We look for the pressure at which HfWO5 (Pmn2_1) has a lattice parameter c of 13.26 Å. A deviation of up to 0.02 Å is accepted. The calculations use PBE in VASP 6.6.1. The only settings that can be computed are 0, 4, 8 and 16 GPa.

The search starts at 0 GPa. The result is 13.35 Å.

The current value is too high. From physics, pressure usually shortens the lattice parameters. The search therefore moves to 4 GPa. This run gives 13.25 Å.

This value is close enough to 13.26 Å. The search ends after two runs.

If we interpolate between the runs, exactly 13.26 Å corresponds to about 3.60 GPa.